Which of 11 films that contain selenium has an ionisation energy of 4.5 eV, within 0.1 eV? We calculate the ionisation energy one candidate at a time with revTPSS in VASP. Structural relaxation was done beforehand, with PBE.

From earlier calculations, the band gap of each candidate is already known:

```
candidate         crystal structure                     film  band gap (eV)
Li4SeS(11-20)                  R-3m                    4.2 Å           3.56
Cd2SeS(11-20)                  P3m1                    8.6 Å           1.85
Cd3TeSeS(010)                  Imm2                    8.9 Å           1.30
In2CdSe4(101)                 I-42m                    5.3 Å           1.53
Y2Al2SeO5(11-20)                  –  11 Å, Se at the surface           2.79
PbSe(110)                 rock salt                   11.0 Å           0.20
Lu2Sc2SeO5(001)                   –  12 Å, Se at the surface           0.53
Si5Se2O8(0001)                    –   9 Å, Se at the surface           2.64
GeSe2(100)                     Fdd2                    6.9 Å           1.25
CdPbTeSe(11-20)                 R3m                    8.7 Å           1.78
ZnHg4Se5(11-20)                 R3m                    6.5 Å           0.96
```

For films that contain selenium, earlier results show that the ionisation energy is mostly higher where the band gap is larger. We let this guide the search.

Candidate one: Lu2Sc2SeO5(001). Result: 4.9 eV.

The last value is too high. A smaller band gap points to PbSe(110), at 0.20 eV, which gives 4.5 eV.

The result is close enough to 4.5 eV, so we have found the crystal we were after.